## Selection of crystals that contain niobium by formation energy

The search seeks, among 11 crystals that contain niobium, one with a formation energy of -0.65 eV/atom to within 0.10 eV/atom, calculating each candidate in turn with MACE-MPA-0 in MACE.

The mean nearest-neighbour distance of each candidate, known from earlier calculations, is listed below.

| candidate | structure | mean nearest-neighbour distance (Å) |
|---|---|---|
| SrNb2Sn3O9 | P-3m1 | 2.12 |
| NbAl2Ni | Heusler | 2.63 |
| ZrHf2NbO8 | P-4m2 | 2.06 |
| NbMnC2 | P6_3/mmc | 2.10 |
| K3TaNb2O9 | Cm | 2.10 |
| TaNb2AlCo8 | Cm | 2.48 |
| Hf4NbAlC6 | C2 | 2.28 |
| TaNbAg2O6 | R-3 | 2.10 |
| Hf3Nb3Si2 | R32 | 2.66 |
| ZrNb2VN4 | P3m1 | 2.18 |
| NbCrSi | P-62m | 2.48 |

Earlier results for crystals that contain niobium show that those with a larger mean nearest-neighbour distance mostly have a higher formation energy, which guides the choice of candidates. The first candidate, ZrHf2NbO8, gives a formation energy of -3.34 eV/atom. Too low, so the search turns to a larger mean nearest-neighbour distance, choosing NbAl2Ni (2.63 Å), which gives -0.17 eV/atom. To lower the result, TaNb2AlCo8, with a smaller mean nearest-neighbour distance of 2.48 Å, is calculated next: -0.22 eV/atom. Too high, so the search turns to a smaller mean nearest-neighbour distance, choosing Hf4NbAlC6 (2.28 Å), which gives -0.66 eV/atom. This crystal meets the criterion, and the search concludes after four runs.